Take CdCu2SnO4 (P-3m1). Which pressure gives it a density of 5.83 g/cm³, to within 0.04 g/cm³? We'll find out by running PET-OMat-S in UPET 0.3.1. Runs are possible at 0, 4, 8 and 16 GPa. That's the full list.

At 4 GPa, the result is 6.05 g/cm³. That's our starting point. So far the value is too high. We know that pressure raises the density. So the next setting is 0 GPa. It gives 5.80 g/cm³. That is inside the tolerance. We end the search after two runs. Interpolated between the runs, the setting for exactly 5.83 g/cm³ is about 0.48 GPa.